Using PET-MAD-S 1.6 in UPET, we search for the biaxial strain in the (001) plane at which the volume per atom of Cd6Te3SeS2 (Cm) lies within 0.05 Å³ of 30.38 Å³. Only the settings -2, -1, 0, +1 and +2 % are open to calculation, so the search proceeds over this list alone.

We begin at +2 % and obtain 31.06 Å³. So far the value is too high. Since stretching a crystal usually gives it more volume, the next setting should lie on the side that corrects this, and we therefore try 0 %, which gives 30.60 Å³.

A linear estimate from the last two points puts the target at roughly -1.0 %, so the next run is at -1 %, the nearest setting we can use. It yields 30.35 Å³. That is close enough to 30.38 Å³ to meet the tolerance, and the search is therefore finished.